**Finding the biaxial strain in the (001) plane that gives Al2O3 (C2/m) a chosen strain normal to the plane**

Task: find the biaxial strain in the (001) plane at which Al2O3 (C2/m) has a strain normal to the plane of 0.438 %, give or take 0.090 %. Each run uses PET-MAD-S 1.6 in UPET 0.3.1. Calculations can be run at -2, -1, +1 and +2 %, and at no other setting.

At +1 %, the starting point, the value is -0.467 %. The current value is too low. It is known that a crystal that is stretched in a plane usually gets thinner across it. This points towards -2 %, which gives 1.016 %.

A linear estimate from the last two points puts the target near -0.8 %. We run at -1 %, the closest setting on offer, and get 0.486 %. That is close enough to 0.438 %. The search stops after three runs.

The runs above are summarised in the table that follows, in the order in which they were made.

```
strain (%)	normal strain (%)
1	-0.467
-2	1.016
-1	0.486
```